Which of 15 crystals of space group P4/mmm has a linear thermal expansion coefficient at 300 K of 10.5 ×10⁻⁶/K, within 0.7 ×10⁻⁶/K? The linear thermal expansion coefficient at 300 K is calculated with LDA in VASP 6.6.1, one candidate at a time.

Earlier calculations already give the shear modulus of each candidate:

```
candidate  shear modulus (GPa)
AuPd                      54.3
NiIrSi4                   54.7
Ca2TeSe                   31.4
TiAlN2                   206.0
HfTiH4                    35.7
SrCaTe2                   25.1
CaLa                      12.2
K2HCl                     11.8
MnFe                     171.4
ScAlN2                   187.3
K4SeS                      9.9
Sc2AsP                    64.3
IrRu                     251.2
Mg4SiGe                   45.4
Ba2SeS                    25.7
```

Earlier results for crystals of space group P4/mmm show that those with a higher shear modulus mostly have a smaller linear thermal expansion coefficient at 300 K, which helps guide the choice.

We start with Ba2SeS. Its linear thermal expansion coefficient at 300 K comes out at 12.4 ×10⁻⁶/K.

Above target. Next is Mg4SiGe, chosen for its higher shear modulus (45.4 GPa), and it gives 14.2 ×10⁻⁶/K.

Here the rule of thumb fails: Mg4SiGe lands further from the target. Shear modulus is clearly only part of the picture. The search continues. With the value above the target, a candidate with a higher shear modulus is needed, and Sc2AsP (64.3 GPa) gives 9.5 ×10⁻⁶/K.

A linear estimate from the last two results points to a shear modulus of about 60.3 GPa. The closest remaining candidate is NiIrSi4 (54.7 GPa), which gives 7.9 ×10⁻⁶/K.

Against the rule of thumb, NiIrSi4 took the result further from the target. Clearly shear modulus is not the whole story, and we continue. Since the value falls short, we turn to AuPd, with a lower shear modulus of 54.3 GPa. The result is 10.5 ×10⁻⁶/K.

This crystal meets the target, so the search is done.